Which of 9 crystals of space group C2 has a minimum direct gap of 3.36 eV, within 0.20 eV? To answer this, the minimum direct gap is computed for each candidate in turn, with LDA in VASP 6.6.1.

Earlier calculations give the following values of volume per atom for the candidates.

```
candidate   volume per atom (Å³)
TaGaO4                     15.35
CO2                         8.99
SnO2                       26.49
Li2In2Se3S                 23.97
Si3SnO8                    14.36
Al2Cu2Se3S                 19.96
GeO2                       19.52
SiO2                       17.00
Ga2Cu2Se3S                 20.08
```

Previous results for crystals of space group C2 show volume per atom and minimum direct gap varying in opposite directions in most cases, those with a larger volume per atom having a smaller minimum direct gap. This was used to direct the search.

Ga2Cu2Se3S is calculated first and gives 0.39 eV. Since the result is too low, Si3SnO8 is chosen next for its smaller volume per atom of 14.36 Å³. Its calculated value is 3.48 eV. This crystal is therefore the one sought.